Which of the crystals of space group R3m has the required density of states near the Fermi level?

Among 11 crystals of space group R3m, which one has a density of states near the Fermi level equal to 0.120 states/eV per atom, to within 0.010 states/eV per atom? We answer this by calculating the density of states near the Fermi level of candidates in turn, using MS2 in VASP.

Earlier calculations have provided the mean nearest-neighbour distance for every candidate. These are collected in the following table.

| candidate | mean nearest-neighbour distance (Å) |
|---|---|
| Ge4SnPb4C | 2.5842 |
| TiNbSiC | 2.2794 |
| TiW2Si2C5 | 1.9405 |
| SiGe2Pb | 2.4822 |
| Ga4Sb2PN | 2.3110 |
| Si4Ge4SnC | 2.2813 |
| TiWCN | 2.1220 |
| AlSbP2 | 2.4150 |
| TiMo2Si2C5 | 1.9366 |
| TiNbAlC | 2.3163 |
| AlGaAsN | 2.0563 |

For crystals of space group R3m, earlier results indicate that the density of states near the Fermi level is mostly lower where the mean nearest-neighbour distance is larger. We let this steer the search.

1. We begin with TiNbAlC, and its density of states near the Fermi level is found to be 0.286 states/eV per atom.
2. Since the value is too high, we choose SiGe2Pb, with a larger mean nearest-neighbour distance of 2.4822 Å, and obtain 0.118 states/eV per atom.

This is the crystal that meets the target of 0.120 states/eV per atom, and we stop after two runs.